The goal is an effective electron mass of 0.487 mₑ, within 0.020 mₑ, among 9 crystals of space group P6_3/mmc. We calculate candidates one by one with GLLB-SC in GPAW. We take the structures from an earlier relaxation with r2SCAN. Earlier calculations give the minimum direct gap for every candidate, as the following table shows.

| candidate | minimum direct gap (eV) |
|---|---|
| SiO2 | 10.16 |
| Rb3Sb | 2.00 |
| PbTe | 2.02 |
| K3Sb | 2.40 |
| Na3Sb | 1.88 |
| Li3Sb | 2.67 |
| ZnMoN2 | 1.71 |
| MgHCl | 6.69 |
| NaS | 2.81 |

The choice of candidates follows earlier results for crystals of space group P6_3/mmc, in which those with a larger minimum direct gap mostly show a larger effective electron mass.

The first candidate is Na3Sb, and its effective electron mass comes out as 0.152 mₑ.

Too low, so we pick MgHCl, with a larger minimum direct gap of 6.69 eV, and get 0.494 mₑ.

That makes this crystal the one we want, and we stop here.